Looking through crystals that contain zinc for a set value of minimum direct gap

We are looking for a crystal with a minimum direct gap of 1.44 eV, give or take 0.09 eV, among 9 crystals that contain zinc. Each candidate is calculated in turn with PBE, using VASP 6.6.1. Earlier calculations give the following values of volume per atom for the candidates.

| candidate | structure | volume per atom (Å³) |
|---|---|---|
| LaZnPO | P4/nmm | 18.3 |
| Mg3Zn2O5 | I4/mmm | 9.8 |
| MgHfZn3O6 | R3m | 12.2 |
| ZnCd3HgTe5 | R3m | 35.0 |
| ZnGeCl6 | R-3 | 22.7 |
| Zn5Te4S | R3m | 27.6 |
| CaZnO2 | Cm | 14.5 |
| MgZn4S5 | I-4m2 | 20.7 |
| Mg4ZnO5 | C2/m | 9.7 |

For crystals that contain zinc, earlier data show a smaller minimum direct gap mostly accompanying a larger volume per atom. That trend informs which candidate comes next.

A first run on MgZn4S5 returns a minimum direct gap of 2.21 eV. Too high. Moving to a larger volume per atom, we try Zn5Te4S (27.6 Å³), which gives 0.49 eV. On a straight line through the last two results, the target would lie at a volume per atom of roughly 23.8 Å³. Among the remaining candidates ZnGeCl6 comes closest, with 22.7 Å³. It gives 1.43 eV. This crystal meets the target of 1.44 eV, so no further candidates need checking.